To identify which of 14 crystals of space group Cmmm reaches a shear modulus of 55 GPa, within 5 GPa, the candidates are calculated in turn with PET-OMAD-S in UPET. Values of the volume per atom, obtained in earlier calculations, are given for each candidate in the following table.

\begin{tabular}{lr}
\hline
candidate & volume per atom (Å³) \\
\hline
Al3Ni5 & 11.32 \\
Cd2SnPbS4 & 22.13 \\
Ta2NbW3 & 16.52 \\
Pt4SiGe & 15.82 \\
Cs2InAgBr3Cl3 & 30.84 \\
W2Si3Ge & 13.76 \\
LaSc3N4 & 12.89 \\
HfNbAl6 & 16.29 \\
Ta5WC6 & 10.83 \\
ScWO4 & 11.50 \\
TaSbO5 & 18.57 \\
BaHfInSi2 & 23.38 \\
Si2GeSnO8 & 9.27 \\
Hf4C3O & 12.06 \\
\hline
\end{tabular}

The choice is guided by earlier results for crystals of space group Cmmm, in which those with a larger volume per atom mostly have a lower shear modulus. For Cs2InAgBr3Cl3, taken first, the shear modulus is found to be 10 GPa. This is too low, so a crystal with a smaller volume per atom is taken next: BaHfInSi2, with 23.38 Å³. It gives 22 GPa. The result falls short of the target, and a candidate with a smaller volume per atom is therefore chosen, namely TaSbO5 (18.57 Å³). It yields 55 GPa. The target is met by this crystal, so no further candidates are examined.